Calculations with HSE06 in the unnamed code were used to find the pressure that brings the lattice parameter a of Ti2AlAuO6 (P4/mmm) to 3.7557 Å within 0.0040 Å. Calculations are available only at 0, 3, 6, 9 and 12 GPa.

The first run, at 0 GPa, gives 3.8020 Å. The value obtained so far is too high, and pressure usually shortens the lattice parameters. The search therefore moved to 6 GPa, where the result is 3.7628 Å. The last step went in the right direction but not far enough, so the next run was made further on, at 9 GPa. It gives 3.7449 Å. Between the adjacent settings 6 GPa and 9 GPa the result passes the target of 3.7557 Å, but at neither setting is it within the tolerance. The best available setting is 6 GPa (3.7628 Å). Interpolating linearly gives approximately 7.2 GPa.